## Adjustment of biaxial strain in the (001) plane to set the density of states near the Fermi level of NbAlCoRu (P4mm)

Problem: find the biaxial strain in the (001) plane at which the density of states near the Fermi level of NbAlCoRu (P4mm) reaches 0.82 states/eV per atom within 0.01 states/eV per atom. The density of states near the Fermi level is calculated with PBE in Quantum ESPRESSO 7.5. Crystal structures were relaxed beforehand with PBEsol. Calculations are available only at the following settings: -2.4, -1.6, -0.8 and 0 %.

Run 1: at −2.4 %, result 0.88 states/eV per atom. With −1.6 %, the next run gives 0.82 states/eV per atom. This setting was chosen because the first run, made at the outermost available setting, gave a value above the target, which leaves settings on one side only. With this result the target of 0.82 states/eV per atom is reached within the tolerance, and the search stops.